For MgSe (wurtzite), the pressure is sought at which the minimum direct gap equals 2.647 eV within 0.020 eV. All runs use PBEsol in FLEUR. Of all possible settings, only 0, 1.5, 3, 4.5 and 6 GPa are covered by calculations.

The first run, at 4.5 GPa, gives 2.828 eV.
Since one run cannot show the direction, a second is made at 6 GPa after this high value. It returns 2.901 eV.
Going the other way, to 3 GPa, gives 2.740 eV.
On a straight line through the previous two results the target falls at about 1.3 GPa. Running at 1.5 GPa, the nearest setting, gives 2.638 eV.
The search is complete after four runs, since the result lies within the tolerance.